## Search for the pressure that gives CaTi2PbO6 (P4/mmm) a target density

The pressure is to be found at which CaTi2PbO6 (P4/mmm) has a density of 6.31 g/cm³, within 0.01 g/cm³. Calculations are done with r2SCAN+rVV10 in the unnamed code. The available settings are limited to 0, 1.5, 3 and 4.5 GPa.

The search begins at 0 GPa, which gives 6.22 g/cm³. So far the result is too low. It is known that pressure raises the density. The next setting was therefore 1.5 GPa, which gave 6.27 g/cm³.

The last two runs, joined by a straight line, point to about 2.7 GPa. At 3 GPa, the nearest available, 6.31 g/cm³ is obtained. This is within the tolerance of the target, and the search ends.